Dependence of the Drude plasma energy of AuSn (NiAs type) on the pressure

For AuSn (NiAs type), the pressure is varied until the calculated Drude plasma energy equals 7.44 eV within 0.01 eV. All runs use PBEsol in VASP. Calculations are available only at the settings 0, 1, 2 and 4 GPa.

Starting at 0 GPa, the calculation produces 7.37 eV. The result of the first run, made at an end of the range, is too low. Only settings on one side are left, and 1 GPa comes next, giving 7.41 eV. The last two results, joined by a straight line, point to about 1.8 GPa. Since the nearest available setting is 2 GPa, the next run is made there. It gives 7.44 eV. This is close enough to the target of 7.44 eV, and the search stops.